# Finding a crystal with a chosen Debye temperature among crystals of space group R3m

I searched 15 crystals of space group R3m for a Debye temperature of 99.9 K, allowing 10.0 K either way, calculating one candidate at a time with MACE-MPA-0 in MACE 0.3.16.

Each candidate is listed below with its mean atomic mass, known in advance.

| candidate | mean atomic mass (u) |
|---|---|
| TiGe2SnO6 | 40.8 |
| Al7Sb3P4 | 48.4 |
| GeSb7 | 115.6 |
| MgSc2O4 | 25.5 |
| SiSn2Pb7 | 171.6 |
| MgSnN2 | 42.8 |
| Si9Sn | 37.1 |
| CoNi3Ag4 | 83.3 |
| CsLiTaNbO6 | 51.0 |
| Al2Ga3Sb2As3 | 73.1 |
| Mg4HgSe2S3 | 55.2 |
| Al4SbAs2P | 51.3 |
| SnPbSeS | 109.2 |
| Al2Ga3As2N3 | 45.5 |
| Ga4BSb2As3 | 75.8 |

For crystals of space group R3m, the earlier data suggest a pattern: the mean atomic mass and the Debye temperature mostly move in opposite directions. So when I needed a lower Debye temperature, I looked at candidates with a higher mean atomic mass. I calculated Al4SbAs2P first. The result was 352.4 K. The result was above the target, so the next run was SnPbSeS, with its higher mean atomic mass of 109.2 u. It gave 188.8 K. Too high. I picked GeSb7 next, with a higher mean atomic mass of 115.6 u, and obtained 138.2 K. To bring the value down, I turned to a crystal with a higher mean atomic mass. That was SiSn2Pb7, at 171.6 u, which gave 98.5 K. With this result within the tolerance, the search is over after four runs, and this is the crystal I was after.